The aim of this part was to find the pressure at which the mean nearest-neighbour distance of Co2NiPdPt2 (C2/m) reached 2.626 Å, within 0.001 Å. To answer this, calculations were run with SevenNet-0 in SevenNet 0.13.0. For this question, the available settings were 0, 1.5, 3 and 6 GPa, and each run used one of these values.

The search began at 3 GPa, with a result of 2.616 Å.

At this point the value was too low. From physics, pressure usually brings the atoms closer together. Following this, 0 GPa was run next and gave 2.626 Å. This result was close enough to the target of 2.626 Å, and the search was stopped after two runs.